For Ba3Ti2SnO9 (Cmmm), the pressure was sought at which the volume per atom equals 12.969 Å³, within 0.070 Å³. The answer was obtained from PBE calculations in Quantum ESPRESSO. No runs can be made at settings other than 0, 2.5, 5 and 10 GPa.

The search was started at 2.5 GPa, where 13.361 Å³ was obtained. Because the result so far was too high and pressure lowers the volume per atom, 10 GPa was chosen next. It gave 12.819 Å³. The results at 2.5 GPa and 10 GPa lie on either side of the target. A run at 5 GPa, in between, gave 13.167 Å³. The search ended without a suitable setting. The results for 5 GPa and 10 GPa, which are neighbours among the available settings, enclose the target of 12.969 Å³, yet both lie outside the tolerance. 10 GPa comes closest, at 12.819 Å³, and linear interpolation between the two gives about 7.8 GPa for the target.